For Ge11Sn5 (Pm), which share of Sn replaced by Si gives a formation energy of 0.0322 eV/atom, within 0.0040 eV/atom? We answer this with calculations in VASP 6.6.1, using PBEsol. Only the settings 0, 40, 60, 80 and 100 % are available for calculation.

A first calculation at 0 % yields 0.0707 eV/atom.

With the first setting already at the limit of the range and its result too high, every remaining candidate lies on one side. Next in line is 40 %, with a result of 0.0618 eV/atom.

We are closer but not yet there. A run further on, at 60 %, yields 0.0596 eV/atom.

The direction was right, but the step fell short, so we continue to 80 %. The result is 0.0398 eV/atom.

Moving in the same direction, since the last step did not go far enough, we try 100 % and obtain 0.0184 eV/atom.

The search ends without a setting that fits. Between 80 % and 100 %, which sit next to each other among the available settings, the results bracket 0.0322 eV/atom but both miss the tolerance. The nearer one is 80 %, giving 0.0398 eV/atom, and a straight-line estimate places the target at about 87 %.